Among 10 crystals of space group Pmm2 that contain ruthenium, the aim is a Debye temperature of 376.76 K within 8.00 K. Candidates are calculated one after another with MACE-MPA-0 in MACE. Earlier calculations give the following values of volume per atom for the candidates.

```
candidate      volume per atom (Å³)
Ta3Co5Rh2Ru2                 13.436
TaAlCo5Ru                    12.254
PtIrRuW                      14.759
La4Mn3RuSi4                  21.193
NiCu2Ru                      12.299
NiRu3                        13.194
Nb3Co3Ru5Mo                  14.283
Ti2TaNbCu2Ru2                15.042
Co6NiRu                      11.324
CoNiRu                       12.146
```

Earlier results for crystals of space group Pmm2 that contain ruthenium show that those with a larger volume per atom mostly have a lower Debye temperature. This guides the choice of candidates.

1. Starting with CoNiRu, the calculation gives 494.35 K.
2. Since the result is too high, the next candidate has a larger volume per atom. Ti2TaNbCu2Ru2, with 15.042 Å³, gives 290.22 K.
3. According to a straight line through the last two results, the target corresponds to a volume per atom near 13.814 Å³. Ta3Co5Rh2Ru2, whose volume per atom of 13.436 Å³ is closest among those left, yields 432.63 K.
4. From a linear estimate through the last two results, the target lies near a volume per atom of 14.066 Å³. The closest remaining candidate is Nb3Co3Ru5Mo, at 14.283 Å³, which gives 374.46 K.

Since the result falls within the tolerance of the target, this crystal is the answer and the search ends.